Screening crystals that contain strontium for a target band gap

This search covers 9 crystals that contain strontium. It seeks a band gap of 4.17 eV (tolerance 0.20 eV) and calculates it with GLLB-SC in GPAW for one candidate at a time. Before these calculations, each structure was relaxed with PBEsol. Known mean atomic masses of the candidates:

| candidate | mean atomic mass (u) |
|---|---|
| Sr2IN (R-3m) | 79.0 |
| SrClF (P4/nmm) | 47.4 |
| SrPbNF (R3m) | 82.0 |
| SrTiO3 (P4/mbm) | 36.7 |
| KSrCO3F (P-6m2) | 29.4 |
| SrSe (rock salt) | 83.3 |
| SrHfO3 (Pnma) | 62.8 |
| BaSrNF (R3m) | 64.5 |
| BaSrPI (R3m) | 95.7 |

Guide for crystals that contain strontium, from earlier results: a higher mean atomic mass mostly comes with a smaller band gap.

The search starts with SrHfO3, which gives 7.39 eV.

Too high. Next comes BaSrPI, with a higher mean atomic mass of 95.7 u, giving 3.16 eV.

A linear estimate gives a mean atomic mass of about 87.8 u. The closest remaining candidate is SrSe, at 83.3 u, with 4.29 eV.

The match to 4.17 eV identifies this crystal as the one sought. Three runs were made in all.